## On the share of Na replaced by Li required for a target effective electron mass in Na2CO3 (C2/m)

The aim is to find the share of Na replaced by Li that brings the effective electron mass of Na2CO3 (C2/m) to 1.669 mₑ within 0.050 mₑ, using PBE calculations performed in GPAW. The crystal structures had been relaxed beforehand with PBEsol. The available runs are restricted to the settings 0, 25, 50, 75 and 100 %.

Starting at 25 %, the calculation returns 0.676 mₑ.
As the value is too low and its dependence on the setting is not yet known, the next run is placed at 0 %. It gives 0.619 mₑ.
The last change went in the wrong direction. The next run is therefore placed on the other side, at 50 %, and gives 0.707 mₑ.
The last change went the right way but fell short, so the next run is made further on, at 75 %. It gives 0.807 mₑ.
The last step moved in the right direction but not far enough. The next run, at 100 %, goes further and gives 1.704 mₑ.
With this result the target of 1.669 mₑ is met within the tolerance, and the search ends.
An interpolation between the runs gives about 99.0 % for exactly 1.669 mₑ.